# Finding a target effective hole mass within crystals that contain tellurium

Using AM05 in SIESTA, I calculate the effective hole mass of 10 crystals that contain tellurium one at a time until one gives 0.369 mₑ within 0.010 mₑ. The table gives the band gap of each candidate, taken from earlier calculations.

```json
[
  {"candidate": "MgCd3Te2Se2 (P3m1)", "band gap (eV)": 0.61},
  {"candidate": "LiInTeSe (I2_12_12_1)", "band gap (eV)": 1.52},
  {"candidate": "Pb5Te4S (I4/mmm)", "band gap (eV)": 0.45},
  {"candidate": "ZnCd2Te3 (Cmc2_1)", "band gap (eV)": 0.95},
  {"candidate": "ZnCdTe2 (P-4m2)", "band gap (eV)": 0.90},
  {"candidate": "Na2Cd3Te4 (P-43m)", "band gap (eV)": 1.04},
  {"candidate": "Mg3ZnTe3Se (R3m)", "band gap (eV)": 1.95},
  {"candidate": "Cu2AgTeS3Cl (Cm)", "band gap (eV)": 0.83},
  {"candidate": "PbTe (rock salt)", "band gap (eV)": 0.81},
  {"candidate": "Mg3Zn3Te5Se (P31m)", "band gap (eV)": 1.28}
]
```

I chose candidates with this in mind: among crystals that contain tellurium, earlier results show that the effective hole mass is mostly larger where the band gap is larger.

The first candidate is ZnCdTe2, with an effective hole mass of 0.169 mₑ.

To bring the value up, I pick Mg3Zn3Te5Se, with a larger band gap (1.28 eV), and get 0.369 mₑ.

So this crystal is the one I was looking for, found after two runs.